**Band gap of TaNO (C2/m) as a function of share of Ta replaced by Nb**

At which share of Ta replaced by Nb does TaNO (C2/m) attain a band gap of 1.779 eV, to within 0.020 eV? This was determined from PBEsol calculations performed with GPAW 26.7.0. Calculations are available only at the following settings: 0, 25, 75 and 100 %.

The search started at 25 % with a result of 1.994 eV. As the result lies above the target and a single run does not indicate which way to proceed, we tried 0 %, which gives 2.187 eV.

The straight line through the last two points meets the target at roughly 53 %. We therefore ran 75 %, the nearest available setting, and obtained 1.776 eV. This agrees with the target of 1.779 eV within the tolerance, and the search ends after three runs.